The question was which of 10 crystals of two elements had a band gap of 0.28 eV, within 0.02 eV. We calculated the band gap one candidate at a time, with optB88-vdW in Quantum ESPRESSO. We did not relax the structures here. That had been done earlier with PBEsol. The table below lists the known mean atomic mass of each candidate.

\begin{tabular}{lrr}
\hline
candidate & structure & mean atomic mass (u) \\
\hline
NbAs & I4\_1md & 84 \\
W2Mo5 & C2/m & 121 \\
SiSn & wurtzite & 73 \\
GeO2 & P6\_3/mmc & 35 \\
NbMo & Cmme & 94 \\
Si9Ge & I-4m2 & 33 \\
NbP & I4\_1md & 62 \\
LaZn5 & P6/mmm & 78 \\
Si11Ge3 & Imm2 & 38 \\
NbN & I4\_1md & 53 \\
\hline
\end{tabular}

The choice followed earlier results for crystals of two elements. In these, the band gap was mostly smaller where the mean atomic mass was higher. First came LaZn5. Its band gap was 0.00 eV. This was too low. We picked SiSn, with a lower mean atomic mass of 73 u. The result was 0.18 eV. Below the target. A crystal with a lower mean atomic mass was needed. We took NbP (62 u), which gave 0.00 eV. NbP did not follow the rule. Its result moved away from the target. Mean atomic mass alone did not decide the outcome. We continued. With the result too low, we turn to NbN, which has a lower mean atomic mass (53 u). Result: 0.28 eV. This was the crystal we were looking for. The search stopped.